What strain along [110] under uniaxial stress gives Al3Mo (I4/mmm) a Fermi velocity of 2.821 ×10⁵ m/s, within 0.020 ×10⁵ m/s? PBE calculations in VASP provide the answer. The choice is limited to -0.8, 0, +0.8 and +1.6 %, since runs are possible only there.

The first run, at +0.8 %, gives 2.914 ×10⁵ m/s. The result lies above the target, and one run cannot tell which way to move. Trying 0 % gives 3.027 ×10⁵ m/s. By a straight line through the last two points the target lies at about +1.46 %. The run at +1.6 %, nearest to it, gives 2.813 ×10⁵ m/s. The result is within the tolerance, and no further run is needed.